The question is at which strain along [111] under uniaxial stress the minimum direct gap of BaSe (rock salt) reaches 3.777 eV, within 0.005 eV. This is answered by calculations with PBE0 in PySCF. Prior to these calculations, the geometries were relaxed using another method, PBEsol. It should be kept in mind that calculations are possible at -3, -2, -1 and 0 % and at no other settings.

The initial run was done at 0 % and yields 3.805 eV. A result that is too high at the edge of the range leaves only one direction open. Accordingly, -2 % was chosen next, giving 3.747 eV. From a straight line through the two most recent results, the target should be met near -1.0 %. The run was made at -1 %, the nearest possible setting, giving 3.777 eV. That lies within the tolerance, and no further runs were needed.